We searched for the biaxial strain in the (001) plane that gave CsRbNaYCl6 (F-43m) an effective electron mass of 1.268 mₑ, within 0.006 mₑ. The calculations used PBEsol in VASP. We could run the calculations at -2.4, -1.6, -0.8 and 0 % and at no other settings.

We started at 0 %. The result was 1.384 mₑ. The first run sat at the edge of the available settings, and its value came out too high. That left one side to search. −1.6 % came next and gave 1.302 mₑ.

From the last two runs, a straight line gave about −2.26 %. We took −2.4 %, the closest available. It gave 1.267 mₑ. This was within the tolerance. The search stopped.